**GeS (rock salt): choice of pressure for a target mean nearest-neighbour distance**

The target is a mean nearest-neighbour distance of 2.594 Å for GeS (rock salt), with a tolerance of 0.009 Å. The setting varied is pressure. Each run is a PBEsol calculation in VASP. The choice of setting is limited to 0, 5, 10 and 15 GPa.

At 0 GPa, the first result is 2.668 Å. The value so far is too high. It is known that pressure usually brings the atoms closer together. The next setting is therefore 5 GPa. It gives 2.614 Å. The direction was right, the distance too short. A run at 10 GPa gives 2.571 Å. The results for 5 GPa and 10 GPa lie on either side of 2.594 Å. These two settings are neighbours, so nothing lies between them. Neither is close enough. 5 GPa comes closest, with 2.614 Å. Interpolating in a straight line gives about 7.3 GPa.